**Finding the biaxial strain in the (0001) plane that gives MoSeS (P-6m2) a target band gap**

At what biaxial strain in the (0001) plane does the band gap of MoSeS (P-6m2) come to 0.75 eV, within 0.01 eV? To find out, we ran PBE+D3(BJ) calculations in GPAW at several settings. The calculations can only be carried out at -2.4, -1.6, -0.8 and 0 %, so the answer has to come from among these settings.

The first run, at -1.6 %, gives 0.78 eV. Since the value is too high and one point alone gives no direction, we try -2.4 % next, which yields 0.81 eV. A linear estimate based on the last two runs suggests about -0.80 %, so the next run is at -0.8 %, which comes out at 0.76 eV. This lies within the tolerance of the target, so the search ends here, after three runs.